The aim is a mean nearest-neighbour distance of 2.3068 Å for Ti2PN (P4/mmm), within 0.0020 Å, and the setting to vary is the pressure. Each run is a PBE calculation in CP2K. My calculations are limited to the following settings: 0, 3, 6, 9 and 12 GPa.

I begin at 0 GPa, which gives 2.3308 Å.

The current result is too high. I use the fact that pressure usually brings the atoms closer together, so 6 GPa is the natural next step. It gives 2.3056 Å.

That is within the tolerance, so I stop here.

Interpolated between the runs, the setting for exactly 2.3068 Å comes to about 5.71 GPa.